For WMo3S8 (Imm2), the biaxial strain in the (010) plane is changed until the density comes to 5.903 g/cm³, within 0.010 g/cm³. Method: PBE+D3(BJ). Program: VASP 6.6.1. Runs are available only at -0.8, 0, +0.8 and +1.6 %.

Starting at +1.6 % gives 5.671 g/cm³. Current value: too low. It is known that stretching a crystal usually lowers its density. That points to 0 %, which gives 5.823 g/cm³. A straight line through the two latest runs meets the target at about -0.84 %. At -0.8 %, the nearest setting, the run gives 5.901 g/cm³. This meets the target of 5.903 g/cm³. No further runs.